Using PBE in the unnamed code, we look for the share of Si replaced by Ge that brings the density of V2CoNiSi2 (P-4m2) to 7.059 g/cm³, within 0.070 g/cm³. Keep in mind, though, that runs are possible at 0, 25, 50, 75 and 100 % and nowhere in between.

First we try 75 %. That gives 6.752 g/cm³. The value falls short, and with only one point we don't know which way to go. A second run at 100 % gives 7.095 g/cm³.

This lands close enough to 7.059 g/cm³, so we are done after two runs. Interpolated between the runs, the setting for exactly 7.059 g/cm³ would be about 97.4 %.